## Selection among crystals that contain aluminium by band gap

A crystal is sought among 15 crystals that contain aluminium whose band gap lies within 0.2 eV of 0.9 eV. The candidates are calculated in turn with PBE, run in CP2K 2026.2. All calculations used structures previously relaxed with r2SCAN.

Known mean atomic masses of the candidates:

| candidate | mean atomic mass (u) |
|---|---|
| Y2ScAlO6 (P4/mmm) | 34.57 |
| AlInSbP (P3m1) | 73.63 |
| Al2Ga2InAs5 (Cm) | 68.28 |
| AlGa2N3 (C2/m) | 34.74 |
| AlGa3Sb4 (Amm2) | 90.40 |
| Al2TeO2 (I4/mmm) | 42.71 |
| Sc3Al2InN6 (Cm) | 32.31 |
| Ti2Al2RhRu3 (P4/mmm) | 69.48 |
| Al2SiO5 (Cmcm) | 20.26 |
| Sc3Al2GaN6 (Cm) | 28.55 |
| Sc2Al2InN5 (Immm) | 32.87 |
| AlBP2 (P3m1) | 24.93 |
| ScAlO3 (R-3c) | 23.99 |
| Lu2ScAlO6 (I4/m) | 51.79 |
| Al2O3 (C2/m) | 20.39 |

For crystals that contain aluminium, earlier results suggest that a higher mean atomic mass usually comes with a smaller band gap, so the choice follows that trend.

The search begins with Sc2Al2InN5, and the result is 1.4 eV. Since the value exceeds the target, we turn to a crystal with a higher mean atomic mass, Al2TeO2 (42.71 u). Its result is 0.0 eV. A straight line through the last two results puts the target at a mean atomic mass of about 36.38 u. Of the remaining candidates, AlGa2N3 comes nearest (34.74 u) and gives 0.9 eV. The search ends here after three runs: this crystal meets the target.